In this exercise we look for the share of Hf replaced by Ti at which Hf3SnO8 (P3m1) has a lattice parameter c of 10.27 Å, within 0.04 Å. The calculations are done with MACE-MPA-0+D3(BJ) in MACE 0.3.16. Only the settings 0, 33.3, 66.7 and 100 % are open to calculation, so the search proceeds over this list alone.

The first run, at 66.7 %, gives 10.04 Å. That lies too low, but with only one result we cannot yet tell which way to move. A second run at 100 % gives 9.82 Å. A linear estimate from the last two points puts the target at roughly 32 %, so the next run is at 33.3 %, the nearest setting we can use. It yields 10.17 Å. From a linear estimate through the last two runs, the target should lie near 14 %. The closest setting on offer is 0 %, which gives 10.35 Å. Both neighbouring settings, 0 % and 33.3 %, miss the target of 10.27 Å, one from each side, and neither comes within the tolerance. We therefore take the closer, 0 %, with 10.35 Å. A linear estimate between the two results suggests that the target would be met at about 15 %, a setting not among those available.